Selecting from crystals that contain phosphorus by longitudinal speed of sound

Which of 12 crystals that contain phosphorus has a longitudinal speed of sound of 4.05 km/s, within 0.10 km/s? The search answers this by calculating one candidate at a time with PBE in VASP. Earlier calculations give the mean nearest-neighbour distance for every candidate. They are listed below.

| candidate | mean nearest-neighbour distance (Å) |
|---|---|
| LiCdPO4 (I-4) | 1.72 |
| Ga2PN (Pmc2_1) | 2.09 |
| Al2In4As3P3 (P3m1) | 2.52 |
| Al4AsP3 (R3m) | 2.39 |
| Co2P (antifluorite) | 2.23 |
| In3AsP2 (P3m1) | 2.60 |
| InP (WC type) | 2.81 |
| Al5GaAsP5 (Pmm2) | 2.39 |
| Al3In3Sb2As3P (P31m) | 2.54 |
| AlP (wurtzite) | 2.38 |
| In5As2P3 (I-4m2) | 2.61 |
| AlGaInP3 (Imm2) | 2.42 |

Among crystals that contain phosphorus, a larger mean nearest-neighbour distance mostly goes with a lower longitudinal speed of sound. The search uses this to pick candidates.

The search starts with In3AsP2. The result is 4.38 km/s. This result is too high. A crystal with a larger mean nearest-neighbour distance is therefore next. This is In5As2P3, with a mean nearest-neighbour distance of 2.61 Å. It gives 4.34 km/s. The value is above the target. The next candidate should have a larger mean nearest-neighbour distance. InP has 2.81 Å, and it gives 4.09 km/s. This is within the tolerance. This crystal is the one sought.